Which of the 15 crystals of two elements has an elastic constant C33 of 455 GPa, give or take 10 GPa? I checked one candidate at a time with GFN1-xTB calculations in tblite 0.8.0.

For each candidate, the volume per atom is known from previous calculations:

```
candidate  structure  volume per atom (Å³)
Si2Sn          I-4m2                 25.14
Si7Sn          I-42m                 22.91
Ge4Sn          I-4m2                 25.81
SiSn        P6_3/mmc                 27.23
Si9Sn            R3m                 22.82
SiC            P-6m2                 11.66
Si9Sn          I-4m2                 22.82
GeSn9            R3m                 33.12
BN          wurtzite                  5.91
Ge7Pb           P3m1                 26.18
Si3Sn7           R3m                 30.06
Si5Sn3           R3m                 25.77
SiSn          P6_3mc                 27.54
BN          P6_3/mmc                  9.19
Ru11W            R32                 14.31
```

Among crystals of two elements, a larger volume per atom has mostly gone with a lower elastic constant C33 in earlier results. That steered which candidate I picked next.

I started with Si7Sn, which gave 125 GPa. To bring the value up, I chose SiC, with a smaller volume per atom of 11.66 Å³, and it gave 447 GPa. Since this is within the tolerance, this crystal is the answer, found after two runs.